We search 11 crystals that contain silicon for one with a band gap of 4.7 eV, within 0.2 eV. Each candidate is calculated in turn with r2SCANh in VASP 6.6.1. We took the structures as relaxed with PBE and did not relax them again.

Each candidate's mean atomic mass is available in advance, as listed below.

| candidate | mean atomic mass (u) |
|---|---|
| Si2SnO6 (C2) | 30 |
| Si7Ge (P-43m) | 34 |
| Si6SnPb (P-42m) | 62 |
| TiSiO4 (P6_3mc) | 23 |
| Si2Ge2Sn (R3m) | 64 |
| HfSiO4 (P-42_1m) | 45 |
| Si3Ge (P-3m1) | 39 |
| Si14GeSn (Amm2) | 37 |
| Si4GeSnO12 (C2) | 28 |
| SiTe2 (I-42d) | 94 |
| LuScSi2O7 (C2) | 35 |

In earlier results for crystals that contain silicon, a higher mean atomic mass usually came with a smaller band gap. The search makes use of this.

1. Our first choice is Si7Ge, with a result of 1.0 eV.
2. The result is below the target. Next is TiSiO4, with a lower mean atomic mass of 23 u, which gives 5.4 eV.
3. A straight line through the last two results puts the target at a mean atomic mass of about 25 u. Of the crystals left, Si4GeSnO12 comes nearest, at 28 u, and gives 5.2 eV.
4. Too high, so we pick a higher mean atomic mass. For Si2SnO6, with 30 u, we get 4.8 eV.

This is the crystal we were after, which ends the search after four runs.